Our search covers 11 crystals that contain oxygen. The target is a band gap of 5.12 eV with a tolerance of 0.20 eV. Each step is one calculation with HSEsol in VASP 6.6.1. The atomic positions and cell shapes had already been relaxed with PBEsol. The present calculations start from those structures.

Each candidate comes with a known mean atomic mass, as listed here.

```
candidate          mean atomic mass (u)
Ba6GeSnO2 (Fm-3m)                   105
MgO (wurtzite)                       20
KRu2BiO6 (P4/mmm)                    55
LuYO3 (Pnma)                         62
NbInO4 (Cmmm)                        45
Sr2MgWO6 (Fm-3m)                     48
SnSiO4 (F-43m)                       35
ScInO3 (P6_3/mmc)                    42
SiO2 (I-42d)                         20
MgHgO2 (P-4m2)                       64
Al2GaInO6 (Pm)                       33
```

A trend from earlier results guides the choice. Among crystals that contain oxygen, those whose mean atomic mass is higher mostly have a band gap that is smaller. The first candidate is Sr2MgWO6, which gives 4.10 eV. Too low. To bring the value up, we move to a lower mean atomic mass. The next candidate is SnSiO4 with 35 u, and it gives 4.85 eV. Following the straight line through the last two results leads to a mean atomic mass near 30 u. The best match left is Al2GaInO6, at 33 u. Its value is 4.16 eV. The result for Al2GaInO6 moved away from the target, against the rule of thumb. So the mean atomic mass is not all that matters. The search goes on. We are below the target, so the next crystal should have a lower mean atomic mass. MgO fits, with 20 u, and gives 4.99 eV. The result lies within the tolerance, so we have found the crystal we wanted after four runs.